## Which of the point defects in crystals that contain nitrogen has the wanted maximum gap near the Fermi level

The question was which of 12 point defects in crystals that contain nitrogen had a maximum gap near the Fermi level of 3.015 eV, within 0.090 eV. We calculated the maximum gap near the Fermi level one candidate at a time, with PBE in VASP 6.6.1.

The table shows the distance to the site's neighbours of the candidates, as found in earlier calculations.

\begin{tabular}{lrrr}
\hline
candidate & crystal structure & defect & mean distance to neighbours (Å) \\
\hline
InAlN2 & Pmc2\_1 & Cd-doped, +0.8\% biaxial strain in the (001) plane, cell of 32 atoms & 2.2678 \\
AlGaPN & R3m & Sn-doped, cell of 28 atoms & 2.3443 \\
Sc3In2N5 & C2/m & 11.1\% Ti & 2.1902 \\
ScAlInN3 & P-3m1 & O-doped, cell of 48 atoms & 2.3414 \\
YScIn2N4 & R-3m & O-doped, cell of 32 atoms & 2.3929 \\
AlGa5N6 & R3 & Zn-doped, cell of 24 atoms & 2.0369 \\
Y2CBrN3 & Cmmm & Ge-doped, cell of 28 atoms & 2.7448 \\
ScAlN2 & P3m1 & 16.7\% Cd & 2.2973 \\
Al4GaInN6 & P3m1 & Ge-doped, cell of 36 atoms & 1.9339 \\
GaAlN2 & Pmc2\_1 & B-doped, cell of 32 atoms & 1.6680 \\
BN & – & 25\% C, sheet & 1.5142 \\
YScInN3 & I4mm & Al-doped, cell of 30 atoms & 2.3059 \\
\hline
\end{tabular}

Earlier results for point defects in crystals that contain nitrogen showed a pattern. Those with a larger distance to the site's neighbours mostly had a smaller maximum gap near the Fermi level. This guided the choice.

The first candidate was O-doped YScIn2N4. Its maximum gap near the Fermi level came out as 1.552 eV. Below the target. A crystal with a smaller distance to the site's neighbours was needed. We took Ge-doped Al4GaInN6 (1.9339 Å), which gave 0.840 eV. This time the rule of thumb failed. Ge-doped Al4GaInN6 was further from the target. So distance to the site's neighbours was not all that counted, and we continued. Next is BN with 25% C, whose distance to the site's neighbours of 1.5142 Å is smaller. Its result is 3.100 eV. That was within the tolerance, so this crystal was the one sought. No more crystals were tried.